Which of 9 point defects in crystals that contain tantalum has a change in volume per atom of 0.532 %, within 0.070 %? The change in volume per atom is calculated with r2SCAN+D3(BJ) in VASP 6.6.1, one candidate at a time.

The distance to the site's neighbours of each candidate is known from earlier calculations and is listed below.

| candidate | crystal structure | defect | mean distance to neighbours (Å) |
|---|---|---|---|
| TaSnSe2S2 | Pm | P-doped, cell of 24 atoms | 2.540 |
| TaMoTeS3 | P3m1 | N-doped, cell of 24 atoms | 2.030 |
| TaMoSe4 | P-3m1 | P-doped, cell of 36 atoms | 2.430 |
| HfTaSe4 | P-3m1 | P-doped, cell of 24 atoms | 2.514 |
| Ta2W2TeS7 | P3m1 | Bi-doped, cell of 36 atoms | 3.105 |
| TaWTe2Se2 | P3m1 | Bi-doped, cell of 24 atoms | 3.007 |
| TaMoTe2Se2 | P3m1 | Br-doped, cell of 24 atoms | 2.707 |
| TaWSe2S2 | P3m1 | Cl-doped, cell of 24 atoms | 2.508 |
| TaMoS4 | Pmmn | As-doped, cell of 24 atoms | 2.579 |

Earlier results for point defects in crystals that contain tantalum show that those with a larger distance to the site's neighbours mostly have a larger change in volume per atom. This guides the choice of candidates. For P-doped TaSnSe2S2, chosen first, the result is −0.840 %. The last value is too low. Choosing a larger distance to the site's neighbours leads to Bi-doped Ta2W2TeS7, with a distance to the site's neighbours of 3.105 Å, which gives 0.501 %. Since this value is within the tolerance of the target, the crystal is the one sought, found after two runs.